# SiO2 (C222_1): reaching a target mean nearest-neighbour distance by varying the biaxial strain in the (100) plane

At which biaxial strain in the (100) plane does the mean nearest-neighbour distance of SiO2 (C222_1) reach 1.592 Å, within 0.002 Å? We answer this with calculations using Vashishta in LAMMPS. Settings in between cannot be run. The allowed settings are -4.5, -3, -1.5 and 0 %.

We start at 0 %. The result is 1.595 Å. The result so far is too high. We know that stretching a crystal usually moves its atoms apart. So the next run uses -1.5 %. It gives 1.587 Å. The target, 1.592 Å, falls between the results for -1.5 % and 0 %. No setting lies between these two. Neither result is close enough. The best available is 0 %, which gives 1.595 Å. Linear interpolation puts the target at about -0.6 %.